The question addressed is which of 11 crystals that contain zirconium reaches a density of 6.1 g/cm³, within 0.2 g/cm³. The density is obtained candidate by candidate from PET-OMAD-S calculations in UPET 0.3.1.

As a basis for the selection, the table lists the previously known mean atomic mass of each candidate.

```
candidate,structure,mean atomic mass (u)
ZrTiNbN3,P3m1,45.67
ZrCu2P2,P-3m1,56.05
ZrHfPb2O6,R3m,78.01
ZrTiMo2Si4,Pmm2,55.42
Ca2ZrSnS6,P2_1/c,48.25
ZrNb2,P-6m2,92.35
ZrSiC2,R3m,35.83
ZrWPBr,Pmm2,96.49
ZrHf2Si2GeN8,C2,49.22
ZrTa2N3,P-62m,82.52
Zr2Ag2Si3Ge,P-4m2,69.38
```

For crystals that contain zirconium, earlier results indicate that the density is mostly higher where the mean atomic mass is higher. This trend is used to choose the next candidate.

1. The first calculation, for Zr2Ag2Si3Ge, gives 6.9 g/cm³.
2. As the result exceeds the target, the next candidate should have a lower mean atomic mass. ZrCu2P2, at 56.05 u, is chosen and yields 6.2 g/cm³.

Accordingly, this is the crystal sought, and the search is concluded.